The question for this part of the work was at what thickness of a film with (110) faces the work function of ScAl (CsCl type) comes to 3.777 eV, within 0.010 eV. We answered it with PBEsol calculations in GPAW. Only the settings 7.1, 11.8, 16.6 and 21.3 Å were available for runs, and no values between them have been computed.

Our starting point was 7.1 Å, where the calculation gave 3.999 eV.

Since the first result was too high and had come from a setting at the edge of the range, every remaining candidate lay on a single side of it. The search moved to 16.6 Å, and this run gave 3.784 eV.

That is close enough to the target of 3.777 eV, and no further runs were needed.